## Finding the pressure that gives HfTi3Se5O3 (Pmm2) a target lattice parameter c

The question addressed here is what pressure gives HfTi3Se5O3 (Pmm2) a lattice parameter c of 7.55 Å, to within 0.02 Å. Each step is a calculation with PBEsol, carried out in the unnamed code. The available settings are limited to 0, 3, 6 and 9 GPa.

Starting at 0 GPa, the value obtained is 7.80 Å. The value so far is too high. Since pressure usually shortens the lattice parameters, the next run used 3 GPa, which gave 7.67 Å.

On a straight-line estimate the target falls at about 5.8 GPa, so the next run is at the nearest setting, 6 GPa. It gives 7.56 Å. This meets the target within the tolerance, and the search finished after three runs.

Below is a complete list of the runs described in this section, in chronological order.

```
pressure (GPa)	c (Å)
0	7.80
3	7.67
6	7.56
```